I am looking for a crystal among 13 films that contain gallium whose work function is 4.831 eV, give or take 0.040 eV. Each candidate is calculated separately with PBE in VASP.

For each candidate, the mean nearest-neighbour distance is known from earlier calculations:

| candidate | crystal structure | film | mean nearest-neighbour distance (Å) |
|---|---|---|---|
| Ga3AsN2(100) | I-4m2 | 7.0 Å | 2.0210 |
| GaIr2Pb(11-20) | P-6m2 | 7.9 Å | 2.5539 |
| ZrGa3(100) | I4/mmm | 7.8 Å | 2.7713 |
| YSc2Ga2InN6(010) | – | 7 Å, Ga at the surface | 2.2283 |
| GaInP2(0001) | – | 13 Å, In at the surface | 2.3457 |
| AlGaCoRu(110) | P4mm | 6.3 Å | 2.4927 |
| GaAlSb2(010) | Cm | 11.2 Å | 2.7680 |
| Al2GaInCu2(110) | – | 9 Å, Ga at the surface | 2.5213 |
| GaP(0001) | – | 13 Å, Ga at the surface | 2.3369 |
| GaAu(001) | – | 10 Å, Ga at the surface | 2.6591 |
| GaNi2Bi(100) | Pmn2_1 | 6.1 Å | 2.4691 |
| Sc4GaIn(11-20) | P-6m2 | 5.0 Å | 2.9229 |
| ScGa(110) | CsCl type | 9.5 Å | 2.9011 |

Earlier results for films that contain gallium show that those with a larger mean nearest-neighbour distance mostly have a smaller work function. This relation guides the choice among the candidates.

I began with ZrGa3(100). Its work function comes out as 4.178 eV. That is too low, so the next candidate should have a smaller mean nearest-neighbour distance. I chose GaInP2(0001), whose mean nearest-neighbour distance is 2.3457 Å. It gives 4.807 eV. This crystal meets the criterion, so I stopped after two runs.